This section seeks the share of Cd replaced by Hg at which CdTe (zinc blende) attains a Poisson's ratio of 0.3475, to within 0.0020, using Stillinger-Weber as implemented in LAMMPS 22 Jul 2025. Calculations are available only at 0, 25, 50, 75 and 100 %, so the answer can be given only in terms of these settings.

The first run, at 75 %, gives 0.3350.

The result falls short of the target, and because one run gives no indication of direction, a second run at 100 % is needed. It returns 0.3469. No further calculation is required, as this result already lies within the tolerance.